## Biaxial strain in the (001) plane and the density of MnFeB2 (P2_1/m)

At which biaxial strain in the (001) plane does the density of MnFeB2 (P2_1/m) reach 7.08 g/cm³, within 0.01 g/cm³? MACE-MPA-0 calculations in MACE answer this. The entries for this crystal cover -0.5, 0, +0.5 and +1 % and no other settings.

First run: +0.5 %, giving 7.00 g/cm³.

The current result is too low, and stretching a crystal usually lowers its density. The search therefore moves to 0 %. This gives 7.05 g/cm³.

Drawing a straight line through the last two runs puts the target near -0.30 %. The closest available setting is -0.5 %, which gives 7.09 g/cm³.

With this run the target of 7.08 g/cm³ is reached within the tolerance, after three runs in all.

The table that follows lists each run described above, in order.

```
strain (%)  density (g/cm³)
0.5                    7.00
0                      7.05
-0.5                   7.09
```